At which biaxial strain in the (0001) plane does the band gap of BN (P6_3/mmc) come to 4.715 eV, within 0.008 eV? This is determined here by calculations with HSE06@PBE, carried out in GPAW 26.7.0. The geometries of the crystals come from an earlier relaxation with rev-vdW-DF2. Runs can be performed at -1, -0.5, 0, +0.5 and +1 %, and at no settings in between.

The search begins at 0 %, with a result of 4.772 eV.

This is too high, and a single run does not show which direction to go, so a second run is made at -0.5 %. It gives 4.820 eV.

A linear estimate from the last two results places the target near +0.59 %, so the next run is at +0.5 %, the closest available setting. It yields 4.731 eV.

Moving on in the same direction, the next run at +1 % yields 4.691 eV, as the previous step was not large enough.

Both neighbouring settings, +0.5 % and +1 %, miss the tolerance, although the target of 4.715 eV lies between their results. The search therefore reports +0.5 % as the closest, with 4.731 eV. Interpolating linearly between the two results gives an estimate of about +0.70 %.